The question is at which biaxial strain in the (0001) plane the volume per atom of SrAu2 (P6/mmm) reaches 25.23 Å³, to within 0.01 Å³. We answer it by calculation with r2SCAN in VASP. We should keep in mind that runs can only be made at the following settings: -1.5, -1, -0.5 and 0 %.

The first run, at 0 %, gives 25.47 Å³. The value so far is too high. Since stretching a crystal usually gives it more volume, the next setting should lie on the side this indicates, and so we take −0.5 %, which gives 25.37 Å³.

If we draw a straight line through the last two points, it meets the target near −1.20 %. We take −1 %, the closest setting we have, and obtain 25.28 Å³. Treating the last two runs as lying on a straight line, the target falls at about −1.28 %. At −1.5 %, the nearest available setting, we find 25.23 Å³. This result is within the tolerance, so the search is finished.